So, for Fe3Ni2AgPt6 (C2/m), we're looking for the biaxial strain in the (010) plane where the strain normal to the plane comes out at 2.31 %, within 0.20 %. Each run is a PBE calculation in VASP 6.6.1. Our options for the calculation are -2.4, -1.2, +1.2 and +2.4 %. Any answer has to be one of these.

The first run, at -1.2 %, gives 1.06 %. With the value too low, and given that a crystal that is stretched in a plane usually gets thinner across it, the next setting to try is -2.4 %. It gives 2.37 %. This one meets the target, since -2.4 % gives 2.37 %, and we needed two runs to get there. An interpolation between the runs gives about -2.35 % as the setting for exactly 2.31 %.